### The longitudinal speed of sound of crystals of three elements and selection of a candidate with the target value

For a set of 10 crystals of three elements, a candidate with a longitudinal speed of sound of 3.5 km/s, within 0.2 km/s, was sought. The calculations were performed with SevenNet 0.13.0 and SevenNet-0, one candidate at a time.

The table below summarizes the mean atomic mass of the candidates, which was known prior to the search.

```
candidate  structure  mean atomic mass (u)
YNbO4           P2_1                    41
ZrNiO3           R-3                    40
CrHO2           Pnma                    21
Zn3Te2Se       I-4m2                    88
NiRuSi2       Pmn2_1                    54
TiMoN2          R-3m                    43
Ti3NbSi8        Amm2                    38
Fe2Ni9Pt        Cmmm                    70
Zn2TeSe       P4/mmm                    84
Sc3Al2N5        C2/m                    26
```

Candidates were selected with the help of earlier results for crystals of three elements, which show that a higher mean atomic mass mostly coincides with a lower longitudinal speed of sound.

For Zn2TeSe, the first candidate, the longitudinal speed of sound was calculated as 3.9 km/s. As the value was too high, Zn3Te2Se was taken next because of its higher mean atomic mass of 88 u. A value of 3.6 km/s was obtained. This crystal is therefore the one that was sought, and the search was ended.